Among 14 crystals that contain indium, we look for one whose effective electron mass comes to 0.176 mₑ within 0.020 mₑ, calculating the effective electron mass with LDA in GPAW for one candidate after another.

For each of the candidates, the band gap has been determined in previous calculations. The values are as follows.

| candidate | band gap (eV) |
|---|---|
| AlIn2As3 (Imm2) | 0.34 |
| AlGaIn2S6 (P-6m2) | 0.33 |
| LiInO2 (I4_1/amd) | 2.08 |
| GaInS3 (R3c) | 0.37 |
| InBN2 (P-4m2) | 0.95 |
| Al2GaInN4 (P-42m) | 2.07 |
| Al3InO6 (R3) | 3.87 |
| NaInO2 (R-3m) | 2.17 |
| Sc2InN3 (P-3m1) | 0.93 |
| AlIn2Sb3 (Imm2) | 0.30 |
| Ga2In2Se3S (P3m1) | 0.54 |
| InCdS2Cl (P2/m) | 0.61 |
| CsInO2 (P6_3/mmc) | 2.31 |
| ScInN2 (R-3m) | 1.81 |

For crystals that contain indium, earlier results suggest a simple guide: a larger band gap usually comes with a larger effective electron mass. The choice of candidates follows this rule.

A first calculation, for AlGaIn2S6, gives 0.090 mₑ.

To raise the result, a crystal with a larger band gap is chosen, namely Sc2InN3 at 0.93 eV, and it yields 0.514 mₑ.

A straight line through the last two results puts the target at a band gap of about 0.45 eV. Of the candidates left, GaInS3 comes nearest, with 0.37 eV, and it gives 0.073 mₑ.

Joining the last two results by a straight line suggests a band gap of about 0.50 eV for the target. Among the crystals not yet calculated, Ga2In2Se3S, with 0.54 eV, lies nearest, and its result is 0.100 mₑ.

The value is below the target, and the next candidate is therefore InCdS2Cl, whose band gap of 0.61 eV is larger. Its result is 0.186 mₑ.

This time the target is met: InCdS2Cl gives 0.186 mₑ, found after five runs.